For Ba3NaN (P6_3/mmc), the biaxial strain in the (10-10) plane is varied until the density comes to 3.496 g/cm³ within 0.007 g/cm³, with each run calculated by PET-OMat-S in UPET. We can run the calculations at -3, -2, -1 and 0 %, and at no other settings.

Starting at 0 %, the calculation gives 3.417 g/cm³.

Our value at this stage is too low, and stretching a crystal usually lowers its density. The next setting is therefore -2 %, with a result of 3.499 g/cm³.

With this result inside the tolerance, no further runs are needed.

An interpolation between the runs gives about -1.93 % for exactly 3.496 g/cm³.